**Screening crystals that contain aluminium by effective hole mass**

Using GPAW 26.7.0 with MS2, we calculate the effective hole mass of 11 crystals that contain aluminium, one at a time, looking for a value of 0.12 mₑ within 0.02 mₑ. Structural relaxation was done beforehand, with PBEsol.

From previous calculations we already know the minimum direct gap of each candidate. These values are collected in the following table.

| candidate | structure | minimum direct gap (eV) |
|---|---|---|
| Ga3AlN4 | P-43m | 2.507 |
| ScAlInN3 | P3m1 | 2.642 |
| AlGa2As3 | Cm | 1.238 |
| AlGaIn2S6 | R3 | 1.625 |
| AlBBiAs | R3m | 0.600 |
| Ga3AlAs4 | Pmm2 | 1.306 |
| AlInAsP | Pmm2 | 1.544 |
| GaAlSb2 | P3m1 | 0.493 |
| Al3As2P | P3m1 | 2.832 |
| Al4SbAs3 | Cm | 1.462 |
| ScAlGaN3 | P3m1 | 2.417 |

Previous work on crystals that contain aluminium shows that a larger minimum direct gap mostly comes with a larger effective hole mass, which gives us a sensible order in which to try the candidates. Our first candidate, Ga3AlAs4, gives 0.16 mₑ. To bring the value down, we pick a crystal with a smaller minimum direct gap: AlGa2As3, at 1.238 eV. This gives 0.17 mₑ. The result for AlGa2As3 moved away from the target, against the rule of thumb, so the minimum direct gap is not all that matters. The search continues. To bring the value down, we pick a crystal with a smaller minimum direct gap: AlBBiAs, at 0.600 eV. This gives 0.12 mₑ. That is within the tolerance, so the search ends here after three runs.